For TiAl (P4/mmm), the product of resistivity and mean free path should come to 8.85 ×10⁻¹⁶ Ω m², within 0.01 ×10⁻¹⁶ Ω m², and the task is to find the biaxial strain in the (001) plane that does this. Calculations are made with PBEsol in the unnamed plane-wave code. For reference, the settings that can be run are -1.5, 0, +1.5 and +3 %. Values in between cannot be computed directly.

The first run, at 0 %, gives 8.64 ×10⁻¹⁶ Ω m². Too low so far. Since a single run gives no direction, a second one follows at +1.5 %, with 8.82 ×10⁻¹⁶ Ω m².

That moved toward the target without reaching it. Going further, to +3 %, gives 8.85 ×10⁻¹⁶ Ω m². With this result inside the tolerance, the search is complete after three runs.